Using PBEsol in VASP, we look through 10 crystals of space group P4/mmm one by one for a basal-plane lattice thermal conductivity at 300 K of 3.6 W/(m K), within 0.7 W/(m K).

The table below lists the Debye temperature for each candidate, taken from earlier calculations.

| candidate | elastic Debye temperature (K) |
|---|---|
| Na4SeS | 308 |
| CsMg4P3 | 317 |
| LuBi2BrO4 | 282 |
| LuBi2ClO4 | 285 |
| CsCd4P3 | 203 |
| CaHgF4 | 290 |
| SrCaS2 | 386 |
| K2PtCl4 | 167 |
| GaAlN2 | 890 |
| Mg3BN3 | 650 |

For crystals of space group P4/mmm, previous results suggest that the basal-plane lattice thermal conductivity at 300 K is usually higher when the Debye temperature is higher. This steers the search.

1. Starting with CaHgF4, the result is 2.7 W/(m K).
2. Too low, then, so we look for a higher Debye temperature and pick CsMg4P3 (317 K). The result is 3.7 W/(m K).

The result meets the target of 3.6 W/(m K), so this is the crystal we wanted.